The question is which of these 10 crystals that contain copper has a mean nearest-neighbour distance of 2.7383 Å, within 0.0300 Å. The mean nearest-neighbour distance is calculated with PBE in SIESTA, one candidate at a time. Here is the mean atomic mass for all candidates, which was known beforehand.

| candidate | structure | mean atomic mass (u) |
|---|---|---|
| Al2CdCu | P-3m1 | 57.5 |
| AlCu | R-3m | 45.3 |
| AlCuSn | I4mm | 69.7 |
| Al2CoCu | I4/mmm | 44.1 |
| Cu4SiCS6 | C2 | 40.6 |
| Ba2CuS3 | P-6 | 72.4 |
| BaCaCu2O4 | Amm2 | 46.1 |
| InCu2Au2Sb | I4mm | 126.3 |
| TaCu3Te4 | P-43m | 110.2 |
| MgCuO2 | P-6m2 | 30.0 |

Earlier results for crystals that contain copper show that those with a higher mean atomic mass mostly have a larger mean nearest-neighbour distance. That guides the choice of the next candidate. I started with BaCaCu2O4 and got a mean nearest-neighbour distance of 2.0697 Å. The last result lies below the target. Going to a higher mean atomic mass, the choice is InCu2Au2Sb with 126.3 u, giving 2.7268 Å. That is within the tolerance, so this crystal is the one being looked for.